We look for the share of V replaced by Ta at which the maximum zone-centre vibration frequency of V (bcc) reaches 198 cm⁻¹, within 5 cm⁻¹, and answer this with PET-OMAD-S calculations in UPET. We restrict the search to 0, 25, 50, 75 and 100 %, since the setup allows runs at these settings only.

The first run, at 100 %, gives 167 cm⁻¹.

At the outermost setting the first run gives a value that is too low. The remaining candidates all lie on one side, and the next run, with 50 %, gives 238 cm⁻¹.

A straight line through the last two runs reaches the target at about 78 %. The nearest available setting is 75 %, and it gives 201 cm⁻¹.

The value is close enough to 198 cm⁻¹, so no further runs follow.